# Target elastic constant C44 in crystals of space group P3m1

Which of 10 crystals of space group P3m1 has an elastic constant C44 of 54.0 GPa, within 3.0 GPa? We calculate the elastic constant C44 for one candidate at a time with PET-OMat-S in UPET 0.3.1. Below is the mean nearest-neighbour distance for each candidate. These values come from earlier calculations.

| candidate | mean nearest-neighbour distance (Å) |
|---|---|
| Mg2SeS | 2.50 |
| Ti2VCN2 | 2.09 |
| AlGa2P3 | 2.38 |
| FeCo2Ni | 2.47 |
| Ge3Pb | 2.60 |
| ZrHf2TiC2N2 | 2.25 |
| Mn2SeS | 2.47 |
| Mn2CdHgS4 | 2.48 |
| Al3CuPt | 2.49 |
| Al4In2BiAs4P | 2.52 |

For crystals of space group P3m1, earlier results link the two properties. Those with a larger mean nearest-neighbour distance mostly have a lower elastic constant C44. The next candidate is chosen on this basis.

1. The search begins with Al4In2BiAs4P, which gives 24.0 GPa.
2. This is too low. So a crystal with a smaller mean nearest-neighbour distance is next: FeCo2Ni, with 2.47 Å. It gives 54.7 GPa.

The search is complete. This is the crystal it was looking for.